The question here is which of the 14 crystals of two elements comes to a basal-plane phonon-limited resistivity at 300 K of 19 μΩ cm, to within 1 μΩ cm. Calculations are done one candidate at a time, with PBEsol in the unnamed plane-wave code. Previous calculations supply the Drude plasma energy of each candidate, shown in the table that follows.

```
candidate  structure  Drude plasma energy (eV)
Mo2P3          P-6m2                     2.907
SrZn5         P6/mmm                     5.994
HfAl2         I4/mmm                     5.262
Ti2O       CdI2 type                     3.628
TiAu          P4/nmm                     4.017
WC           WC type                     3.315
Pd3Pt         I4/mmm                     6.729
AlRu5          P-6m2                     5.943
AlCu         WC type                     6.199
AgAu            P3m1                     8.441
CuMo          P4/mmm                     7.631
TaAu3         P4/mmm                     6.606
Al3Cu         P4/mmm                     9.371
ZnPd          P4/mmm                     7.266
```

For crystals of two elements, earlier results link a higher Drude plasma energy to a lower basal-plane phonon-limited resistivity at 300 K in most cases, so candidates were chosen with this in mind. The first candidate is SrZn5, with a basal-plane phonon-limited resistivity at 300 K of 17 μΩ cm. As the result falls short of the target, the next candidate has a lower Drude plasma energy. HfAl2 (5.262 eV) yields 15 μΩ cm. The result for HfAl2 moved away from the target, against the rule of thumb, so Drude plasma energy does not decide the matter on its own. The search continues. With the result too low, the next choice is TiAu, which has a lower Drude plasma energy (4.017 eV). The calculation gives 13 μΩ cm. TiAu did not follow the expected tendency and moved away from the target, so Drude plasma energy is only a partial guide. Further candidates follow. As the result falls short of the target, the next candidate has a lower Drude plasma energy. Mo2P3 (2.907 eV) yields 20 μΩ cm. That matches 19 μΩ cm closely enough, so the search stops after four runs.